Among 10 films that contain indium, one with an ionisation energy of 5.477 eV, within 0.030 eV, was to be found. Candidates were calculated one at a time with LDA in GPAW 26.7.0. The calculations were done on structures that had previously been relaxed with r2SCAN. Earlier calculations have already provided the band gap of every candidate. These values are listed here:

```
candidate          crystal structure    film  band gap (eV)
Ga4InP5(010)                      Cm   7.8 Å           1.20
Ga2InSbAs2(11-20)               P3m1   6.4 Å           0.33
InCuSe2(110)                   I-42d   8.1 Å           0.61
GaInAs2(11-20)                  P3m1   6.2 Å           0.83
Al2InSb3(010)                   Imm2  20.0 Å           0.63
InAs(110)                zinc blende   4.3 Å           1.52
InSb(110)                zinc blende  11.6 Å           0.51
InTlTe2(101)                  I4/mcm  10.9 Å           0.77
AlGaInP3(010)                     Cm   7.9 Å           1.32
InCl(100)                       Cmcm   8.6 Å           1.74
```

For films that contain indium, a larger band gap has been found in earlier results to go mostly with a higher ionisation energy. The choice was guided by this.

The search was started with InCuSe2(110), which gave 5.278 eV.

Too low a result was obtained, and the next candidate, GaInAs2(11-20), was picked for its larger band gap of 0.83 eV. Its result is 5.459 eV.

With this value the target of 5.477 eV is reached within the tolerance, and this crystal was taken as the answer after two runs.